# Search among crystals of space group P-4m2 for a given maximum zone-centre phonon frequency without LO shift

Task: find which of 12 crystals of space group P-4m2 has a maximum zone-centre phonon frequency without LO shift of 305 cm⁻¹, within 10 cm⁻¹. The maximum zone-centre phonon frequency without LO shift is calculated for one candidate at a time with PET-OMat-S in UPET.

Each candidate's mean nearest-neighbour distance, as obtained in earlier calculations, is given here.

| candidate | mean nearest-neighbour distance (Å) |
|---|---|
| GaInP2 | 2.4499 |
| ZrVO4 | 2.0085 |
| Zr2SiGeS2 | 2.6436 |
| Hf2CoPt3Si4 | 2.4587 |
| Y2AlInN4 | 2.1358 |
| Ti3NbCo8 | 2.4805 |
| Mn3Co3Si2 | 2.4853 |
| TiCo8W3 | 2.4637 |
| TiNbAl2Co4 | 2.5174 |
| HfSiC2 | 2.0032 |
| Al2Ga3InP6 | 2.4030 |
| AlSbAs2 | 2.5811 |

For crystals of space group P-4m2, the maximum zone-centre phonon frequency without LO shift is mostly lower where the mean nearest-neighbour distance is larger, according to earlier results. The next candidate is chosen on this basis.

The first candidate is Mn3Co3Si2, with a maximum zone-centre phonon frequency without LO shift of 349 cm⁻¹. Next, with a larger mean nearest-neighbour distance: AlSbAs2 (2.5811 Å), giving 301 cm⁻¹. With this crystal the target 305 cm⁻¹ is met, and the search ends after two runs.